# Selecting from crystals that contain boron a crystal of given maximum atomic spin moment

The task is to find one of 8 crystals that contain boron whose maximum atomic spin moment is 2.38 μB, within 0.04 μB. The maximum atomic spin moment is obtained from calculations with PW91 in SIESTA 5.4.2, made for a single candidate at a time. The crystal structures used here had been relaxed beforehand with PBEsol.

Previous calculations have already established the density of states near the Fermi level of the candidates, and these values are listed here.

| candidate | structure | DOS within 0.2 eV of the Fermi level (states/eV per atom) |
|---|---|---|
| TiBO3 | R-3c | 0.61 |
| FeB | Pnma | 0.77 |
| Fe3CoB4 | Pm | 0.67 |
| VBO3 | R-3c | 0.39 |
| MnCoNi2B2 | Fmm2 | 0.82 |
| ScFeBC | P4mm | 0.56 |
| Al2FeB6 | C2/m | 0.22 |
| MnAl2B6 | C2/m | 0.25 |

Earlier results for crystals that contain boron show that those with a higher density of states near the Fermi level mostly have a smaller maximum atomic spin moment. This guides the choice among the candidates.

The search starts with FeB, and the result is 1.24 μB. The value is below the target, and the next candidate is therefore MnAl2B6, whose density of states near the Fermi level of 0.25 states/eV per atom is lower. Its result is 2.38 μB. This is the crystal that was sought, and the search ends here.